## Setting pressure so that Si3Ge7 (R3m) has the wanted minimum direct gap

PBE0 calculations in VASP 6.6.1 are used to find the pressure at which Si3Ge7 (R3m) has a minimum direct gap of 1.68 eV, to within 0.01 eV. The crystal structures had been relaxed with PBE before these calculations. Only the settings 0, 0.5, 1 and 2 GPa are open for runs.

First run at 1 GPa: 1.72 eV. Too high. One run does not show which way to go, so a second run is made at 2 GPa: 1.79 eV. On a straight line through the last two runs, the target falls at about 0.43 GPa. The run at 0.5 GPa, closest to that, gives 1.68 eV. That is near enough to 1.68 eV, so the search ends after three runs.